Here it is shown how the thickness of a film with (001) faces can be found at which the density of states near the Fermi level of VPt2 (Immm) equals 1.86 states/eV per atom to within 0.04 states/eV per atom. Each run is a calculation with PBE in VASP. Calculations can be run only at the following settings: 4.2, 8.4, 12.6 and 16.9 Å.

At 12.6 Å, the first run gives 1.17 states/eV per atom. So far the value is too low. One run is not enough to show which way to go, so the calculation is repeated at 4.2 Å, giving 1.88 states/eV per atom. The result is close enough to the target, 1.86 states/eV per atom, and no further runs are needed. In total, two runs were made.